Searching crystals that contain oxygen for a crystal with the longitudinal speed of sound I need

Out of 15 crystals that contain oxygen, which one has a longitudinal speed of sound of 2.807 km/s within 0.200 km/s? Candidates are calculated one at a time with MACE-MPA-0 in MACE 0.3.16 to answer this. For all candidates the mean atomic mass is known in advance, as shown in the following table.

```
candidate    structure  mean atomic mass (u)
Sc2SnPbO6           R3                  51.2
Ba2Zr3PbO9      P4/mmm                  60.0
NbAlO4            Cmmm                  30.6
BaBe3O4          P-62c                  28.5
ZnCdSn2O4           Pm                  59.9
Sc2InCuO4        P-6m2                  41.5
BaPbO2            R-3m                  94.1
CaLa2SiO6          R-3                  44.2
KSrZrNbO6       P4/nmm                  40.7
CaZn2CdO4         P3m1                  43.4
KCeTiO4         P4/nmm                  41.6
ZrSiN2O             Cc                  32.7
RbGaSiO4          P6_3                  35.3
La4Zr2HfO12        R-3                  58.3
La2SiGeO7           Cm                  44.6
```

Among crystals that contain oxygen, earlier results indicate that a higher mean atomic mass usually goes with a lower longitudinal speed of sound. That trend is used to guide the search.

CaZn2CdO4 was calculated first and gives a longitudinal speed of sound of 5.076 km/s. As the result lies above the target, the search continues with Ba2Zr3PbO9, where the mean atomic mass is higher at 60.0 u, and obtains 6.312 km/s. The result for Ba2Zr3PbO9 moved away from the target, against the rule of thumb, so the mean atomic mass is evidently not all that matters. The search continues regardless. As the result lies above the target, the search continues with BaPbO2, where the mean atomic mass is higher at 94.1 u, and obtains 2.805 km/s. This is the crystal we were looking for, so the search stops here.